At what strain along [001] under uniaxial stress does the band gap of ZrHf3O8 (Pmm2) reach 4.263 eV within 0.006 eV? Runs with LDA in GPAW 26.7.0 settle this. Calculations are available only at -1, -0.5, 0, +0.5 and +1 %, so the answer must be chosen from these settings.

At 0 %, the starting point, the result is 4.288 eV. This is too high, and one run does not show which way to go, so a second run follows at -1 %. It gives 4.221 eV. A straight line through the last two runs reaches the target near -0.37 %. The nearest available setting, -0.5 %, gives 4.259 eV. This agrees with the target of 4.263 eV within the tolerance, so the search ends after three runs.

For reference, the runs described above are listed below in the order of execution.

```
strain (%)	band gap (eV)
0	4.288
-1	4.221
-0.5	4.259
```